This section determines the biaxial strain in the (001) plane at which AlB2PN2 (I-4m2) has a band gap of 0.92 eV, to within 0.01 eV, using PBEsol calculations in Quantum ESPRESSO. Only a fixed set of settings could be run, namely -2.4, -1.2, 0, +1.2 and +2.4 %.

My first calculation was made at 0 % and gave 0.84 eV.

As the result was below the target and its direction of change was not yet known, I tried +1.2 % next and obtained 0.88 eV.

According to a linear estimate, the target lies at about +2.4 %. The run at +2.4 %, as close to this as the settings allow, gave 0.92 eV.

This is within the tolerance, so the search ended there after three runs.

For reference, every run mentioned in this article appears in the table below, in the sequence in which it was made.

| strain (%) | band gap (eV) |
|---|---|
| 0 | 0.84 |
| 1.2 | 0.88 |
| 2.4 | 0.92 |